Finding a crystal with a target mean nearest-neighbour distance among crystals that contain bismuth

Among 13 crystals that contain bismuth, we look for one whose mean nearest-neighbour distance comes to 2.199 Å, with a tolerance of 0.040 Å. We compute the mean nearest-neighbour distance candidate by candidate, using PET-OMat-S in UPET.

The table below lists the known mean atomic mass of each candidate.

```
candidate           mean atomic mass (u)
BiPSe4 (Cm)                         92.6
Fe6SnBi (P-6m2)                     82.8
NbBiO4 (P-4m2)                      61.0
InCuAuBi (P3m1)                    146.1
In2CoNiBi2 (R3m)                   127.5
Ca3VBiO7 (I4mm)                     41.0
SmBiTe (P4/nmm)                    162.3
ScBiO3 (P3m1)                       60.4
SrMg2Bi2 (P-3m1)                   110.8
Ni3Bi3S8 (R-3m)                     75.7
BiSbN2Cl2 (Cmmm)                    71.6
FePb2BiO6 (P4/mmm)                  77.5
LaGdPt2Bi2 (P-4m2)                 184.0
```

Earlier results show a trend for crystals that contain bismuth. When their mean atomic mass is higher, their mean nearest-neighbour distance is mostly larger as well, so I let this guide the choice. The search opens with Fe6SnBi, which gives 2.555 Å. This is above the target, so we pick a crystal with a lower mean atomic mass next: ScBiO3, with a mean atomic mass of 60.4 u. It gives 2.219 Å. That is close enough to 2.199 Å, and the search ends with this crystal.